### Locating the biaxial strain in the (0001) plane at which Cd2TeSe (R3m) reached the desired band gap

The question was at which biaxial strain in the (0001) plane the band gap of Cd2TeSe (R3m) would reach 0.31 eV, within 0.01 eV. Calculations with PBE in GPAW 26.7.0 were used to answer it. The atomic positions and cells had been relaxed with PBEsol before the present calculations were made. Calculations could be performed at -1.5, 0, +1.5 and +3 %, and at these settings alone.

At -1.5 %, the first calculation yielded 0.21 eV.

The opening run sat at the limit of the available settings and fell short of the target. With every remaining setting lying on one side, +1.5 % followed and gave 0.31 eV.

It fell within the tolerance, so the search stopped at this point.